How we set the density of MgHgI4 (P-4m2) by changing the biaxial strain in the (001) plane

The question was at which biaxial strain in the (001) plane the density of MgHgI4 (P-4m2) would reach 5.061 g/cm³, within 0.005 g/cm³, and we answered it with PBE+D3(BJ) calculations in VASP. Only the settings -1.5, -0.75, 0, +0.75 and +1.5 % are admissible for the calculations.

Our first try was at 0 %, which came out at 5.087 g/cm³.

Since stretching a crystal usually lowers its density, and our value was too high, we went to +0.75 % next. It came out at 5.063 g/cm³.

With 5.063 g/cm³ at +0.75 %, the target was met. That took two runs in total.